**Identifying a crystal with the required defect formation energy among point defects in crystals that contain gallium**

From a set of 10 point defects in crystals that contain gallium, a crystal with a defect formation energy of 0.62 eV is sought, with a tolerance of 0.10 eV. The defect formation energy is computed for one candidate at a time using r2SCAN+D3(BJ) in VASP. The following table gives the maximum shift of a host atom of each candidate, taken from previous calculations.

| candidate | crystal structure | defect | max. shift of a host atom (Å) |
|---|---|---|---|
| GaIn3Se3S | P3m1 | Se-on-S antisite, cell of 32 atoms | 0.04 |
| Ga4Te3Se | P3m1 | Te-on-Se antisite, cell of 32 atoms | 0.08 |
| GaIn2S4 | P3m1 | S vacancy (next to 3 In), cell of 27 atoms | 0.51 |
| Ga3InS4 | P3m1 | In vacancy, cell of 31 atoms | 1.23 |
| GaInS2 | P6_3mc | Ga-on-In antisite, cell of 32 atoms | 0.17 |
| NbGaSe2S2 | Pm | S vacancy (2-fold site), cell of 23 atoms | 0.77 |
| Ga2TeSe | P6_3mc | Se vacancy, cell of 31 atoms | 0.53 |
| Ga3InTe2S2 | P3m1 | H interstitial, cell of 33 atoms | 0.65 |
| GaGeTe | R-3m | Te-on-Ge antisite, cell of 24 atoms | 0.35 |
| Ga7InTe3Se5 | P3m1 | Te vacancy (site 3 of 3), cell of 47 atoms | 0.45 |

Earlier results for point defects in crystals that contain gallium show that those with a larger maximum shift of a host atom mostly have a higher defect formation energy. This relation is used to guide the choice of candidates.

The first calculation is carried out for the Se-on-S antisite in GaIn3Se3S and yields a defect formation energy of 0.18 eV.

Being below the target, this result points to a crystal with a larger maximum shift of a host atom. The Ga-on-In antisite in GaInS2, whose maximum shift of a host atom is 0.17 Å, gives −0.26 eV.

Contrary to expectation, the result for the Ga-on-In antisite in GaInS2 is further from the target. The maximum shift of a host atom alone does not account for the behaviour, and the search continues. As the result is too low, a candidate with a larger maximum shift of a host atom is taken next. For the Te vacancy in Ga7InTe3Se5 (0.45 Å), the calculation gives 0.68 eV.

This crystal meets the criterion, and no further candidates need to be examined.